To find which of 11 crystals of space group P-6m2 reaches a Young's modulus of 225.56 GPa within 20.00 GPa, candidates are calculated in turn with PET-OMAD-S in UPET 0.3.1.

The table below gives the mean nearest-neighbour distance of each candidate, taken from earlier calculations.

```
candidate  mean nearest-neighbour distance (Å)
TaVC2                                   2.1156
KIn6Cu4                                 2.7426
Lu2Sc2Si3                               2.6138
NbW2CN2                                 2.1845
TiNb2N3                                 2.1808
TaMo2CN2                                2.1812
NbMo2CN2                                2.1789
LuMg6Hf                                 3.1262
TaNb5As6                                2.6101
ZrHf2MoN4                               2.2354
Ti4AlInC2                               2.3060
```

The search is guided by a trend seen in earlier results for crystals of space group P-6m2, where a larger mean nearest-neighbour distance mostly comes with a lower Young's modulus.

We begin with LuMg6Hf, for which the calculation gives 70.71 GPa. Since the last result is too low, KIn6Cu4 is chosen next for its smaller mean nearest-neighbour distance of 2.7426 Å. The calculation gives 64.50 GPa. The calculation for KIn6Cu4 did not follow the rule of thumb, as its result lies further from the target. The mean nearest-neighbour distance is thus only a rough guide, and the search proceeds. Since the last result is too low, Ti4AlInC2 is chosen next for its smaller mean nearest-neighbour distance of 2.3060 Å. The calculation gives 225.52 GPa. This crystal meets the requirement, and the search is complete after three runs.